The search covers 14 crystals that contain aluminium and looks for a density of 5.080 g/cm³, allowing 0.300 g/cm³. Candidates are calculated singly with optB88-vdW, using SIESTA 5.4.2.

The mean atomic mass of every candidate is already known and is listed in the table below.

<table>
<tr><th>candidate</th><th>structure</th><th>mean atomic mass (u)</th></tr>
<tr><td>LaScAl2O6</td><td>P-3m1</td><td>33</td></tr>
<tr><td>Al2GaInP4</td><td>Pm</td><td>45</td></tr>
<tr><td>AlGaIn4P6</td><td>P3m1</td><td>62</td></tr>
<tr><td>BaAlSi</td><td>P-6m2</td><td>64</td></tr>
<tr><td>AlCo3</td><td>Cu3Au type</td><td>51</td></tr>
<tr><td>AlCu6Ge</td><td>Pmm2</td><td>60</td></tr>
<tr><td>TaAl</td><td>P4/mmm</td><td>104</td></tr>
<tr><td>AlSbO4</td><td>P6_3mc</td><td>35</td></tr>
<tr><td>AlClO</td><td>Pmmn</td><td>26</td></tr>
<tr><td>VAl2SbO8</td><td>P3m1</td><td>30</td></tr>
<tr><td>AlCu2Pt</td><td>R3m</td><td>87</td></tr>
<tr><td>AlBiS3</td><td>R3c</td><td>66</td></tr>
<tr><td>ScAlN2</td><td>P3m1</td><td>25</td></tr>
<tr><td>AlIn2AsP2</td><td>P3m1</td><td>66</td></tr>
</table>

In earlier results for crystals that contain aluminium, crystals whose mean atomic mass is higher mostly have a density that is higher, which serves as a guide for the selection.

1. The search starts with AlClO, and the calculation gives 2.866 g/cm³.
2. This is too low, so the next candidate should have a higher mean atomic mass. The choice is Al2GaInP4, whose mean atomic mass is 45 u, and it gives 3.338 g/cm³.
3. The result falls short of the target, so the search moves to AlGaIn4P6, whose mean atomic mass of 62 u is higher. It gives 4.104 g/cm³.
4. Following a straight line through the previous two results, the target should lie at a mean atomic mass near 84 u. Of the crystals not yet calculated, AlCu2Pt (87 u) is closest, giving 10.701 g/cm³.
5. Since the result lies above the target, a crystal with a lower mean atomic mass is taken next: BaAlSi, at 64 u, which gives 3.798 g/cm³.
6. With the last result too low, AlBiS3 is chosen next for its higher mean atomic mass of 66 u. Its calculation gives 4.973 g/cm³.

The result matches the target of 5.080 g/cm³ within the tolerance, so the search stops with this crystal.